The task is to find a crystal with an elastic constant C44 of 46 GPa, within 4 GPa, among 12 crystals that contain silicon. Calculations run one by one with PET-OMat-S in UPET.

For each candidate, the formation energy is already known from earlier calculations. The values are:

```
candidate	structure	formation energy (eV/atom)
Fe7Si4	P-6m2	-0.270
HfAlSiC	R3m	-0.272
NbMoSi	P-62m	-0.535
SiGe2	P3m1	0.021
Ni3Pt3Si2Ge	P-6	-0.549
Fe6SiSn2	P-62m	0.031
TiMoSi	P-62m	-0.600
Ru2SiGe	P4/mmm	-0.393
VSi2	P6_422	-0.482
KNaSi7	P3m1	0.234
NaSi5	P-42_1m	0.159
ZnAg2SiTe4	I-4	-0.196
```

Known trend for crystals that contain silicon: as formation energy rises, elastic constant C44 mostly falls. The choice of candidates follows this.

1. The first candidate is NaSi5. Its elastic constant C44 comes out as 36 GPa.
2. Too low. So the next pick has a lower formation energy. Fe6SiSn2, with 0.031 eV/atom, gives 35 GPa.
3. Unexpected: Fe6SiSn2 ends up further from the target. The formation energy is not the whole story. The search continues. Since the result is too low, we turn to ZnAg2SiTe4, which has a lower formation energy (-0.196 eV/atom). It gives 22 GPa.
4. The result for ZnAg2SiTe4 moved away from the target, against the rule of thumb. The formation energy is not all that counts. The search goes on. Since the value is too low, the next candidate has a lower formation energy. That is VSi2, with -0.482 eV/atom. Its result is 121 GPa.
5. Drawing a straight line through the last two results gives a formation energy of about -0.265 eV/atom. Fe7Si4, at -0.270 eV/atom, is the nearest candidate left. Its result is 45 GPa.

This is the crystal that was looked for. The search ends here.